Suppose we need the band gap of AlCuO2 (R-3m) to be 2.62 eV, within 0.03 eV. We find the share of Al replaced by Y that achieves this by calculating with PBEsol in Quantum ESPRESSO 7.5 at one setting after another. The calculations can only be run at the following settings: 0, 33.3, 66.7 and 100 %.

The first run, at 33.3 %, gives 2.01 eV.

We are below the target. To learn which way to go, we need a second run, and at 0 % it gives 1.93 eV.

Since the result moved further from the target, we switch to the other side and run at 66.7 %, which yields 2.27 eV.

We are closer but not there yet. Continuing in the same direction to 100 %, we find 2.62 eV.

This result meets the target within the tolerance, so we stopped the search at this point.